We look for the share of Si replaced by Ge at which Mg2Si (antifluorite) has a linear thermal expansion coefficient at 300 K of 15.05 ×10⁻⁶/K. A deviation of up to 0.06 ×10⁻⁶/K is accepted. Each run is a PBEsol calculation with Quantum ESPRESSO. The list of possible settings is fixed: 0, 25, 50 and 75 %. Runs at other settings are not possible.

At 25 %, the first calculation gives 14.32 ×10⁻⁶/K. Too low so far. We do not yet know which way to move, so we test 75 %. This gives 15.09 ×10⁻⁶/K. That is within the tolerance of the target. The search ends here. For exactly 15.05 ×10⁻⁶/K, interpolation gives a setting of about 72.4 %.